Selection from crystals that contain arsenic on the basis of density

The task is to find which of 12 crystals that contain arsenic has a density of 7.578 g/cm³, to within 0.100 g/cm³. The density is calculated for one candidate at a time with PBE+D3(BJ) in VASP. Each candidate's mean atomic mass is known in advance, as shown here.

```
candidate,structure,mean atomic mass (u)
Bi3As3Te4Se2,P3m1,127
Al2BiAs,R3m,84
Ca6As3Br2Cl,P31m,55
NbSbAs2Cl2,P-6m2,73
AlAs,wurtzite,51
GePbAs2,R3m,107
Ga2InAs2P,P3m1,73
AlAsSe2S2,P-4,54
Cd2AsCl,R3m,84
TaV2AsS6,Cm,55
B4As2PN,Pmm2,30
AlB2AsN4,P3m1,22
```

In crystals that contain arsenic, earlier calculations show the density tending to be higher when the mean atomic mass is higher. Candidates are chosen with this in mind.

Starting with AlB2AsN4, the density comes out at 3.800 g/cm³. Next comes GePbAs2, chosen for its higher mean atomic mass of 107 u because the last result was too low, and it yields 5.937 g/cm³. The value falls short of the target. We therefore moved to Bi3As3Te4Se2, whose mean atomic mass is higher at 127 u, and obtained 7.542 g/cm³. The result lies within tolerance of the target of 7.578 g/cm³, so the search closes with this crystal.